To identify which of 10 crystals that contain arsenic has a minimum optical phonon frequency of 111 cm⁻¹ within 3 cm⁻¹, we compute the minimum optical phonon frequency of individual candidates sequentially with LDA in CP2K.

The mean atomic mass of each candidate, already known, is listed below.

```
candidate   structure  mean atomic mass (u)
Cd2Sn2AsP3         C2                  78.8
Ga2SbAs          P3m1                  84.0
Al2SbAs         P-4m2                  62.7
Al2AsP          P-4m2                  40.0
AlSbAsP          P3m1                  63.7
GaSb3As3P        Pmm2                  86.3
AlIn2AsN2        P3m1                  59.9
B4SbAsP2         Pmm2                  37.7
SbAs3              Pm                  86.6
InBAsN            R3m                  53.6
```

As earlier results for crystals that contain arsenic show, candidates whose mean atomic mass is higher usually have a minimum optical phonon frequency that is lower. The search is steered by this trend.

Calculation of the minimum optical phonon frequency of Ga2SbAs, the first candidate, gives 47 cm⁻¹. The value lies below the target. The next candidate, InBAsN, has a lower mean atomic mass of 53.6 u and gives 107 cm⁻¹. The result being too low, the search proceeds to Al2AsP (P-4m2), whose mean atomic mass of 40.0 u is lower. It returns 119 cm⁻¹. The search thus closes without a result. Within the framework of the guiding rule, the results indicate that the wanted crystal should have a mean atomic mass from 40.0 u to 53.6 u, a range that contains none of the untried candidates. The closest result, obtained for InBAsN, was 107 cm⁻¹.